Which of 9 crystals of space group Cm has an effective hole mass of 3.483 mₑ, within 0.020 mₑ? We calculate the effective hole mass with r2SCAN+rVV10 in VASP, one candidate at a time. The crystal structures were relaxed beforehand with r2SCAN+D3(BJ), a different method from the one used for these calculations.

We start from the band gap of each candidate, which earlier calculations have already provided:

<table>
<tr><th>candidate</th><th>band gap (eV)</th></tr>
<tr><td>Sc4Bi2Te8Se</td><td>0.83</td></tr>
<tr><td>AlB4As2N3</td><td>0.89</td></tr>
<tr><td>Mo4Se7S</td><td>0.95</td></tr>
<tr><td>SnSeS</td><td>1.04</td></tr>
<tr><td>Ga6Te2Se3S</td><td>1.17</td></tr>
<tr><td>In6Te2Se3S</td><td>0.80</td></tr>
<tr><td>GaB4As2N3</td><td>0.93</td></tr>
<tr><td>Al6Te2Se3S</td><td>1.42</td></tr>
<tr><td>Be2BrCl3</td><td>6.58</td></tr>
</table>

For crystals of space group Cm, a larger band gap has mostly gone together with a larger effective hole mass in earlier results, and this helps us decide which candidate to try. For Sc4Bi2Te8Se, the first candidate, the calculated effective hole mass is 0.458 mₑ. Since the result is below the target, we look for a larger band gap. Be2BrCl3, at 6.58 eV, gives 3.491 mₑ. That is close enough to 3.483 mₑ, and the search among the crystals is complete.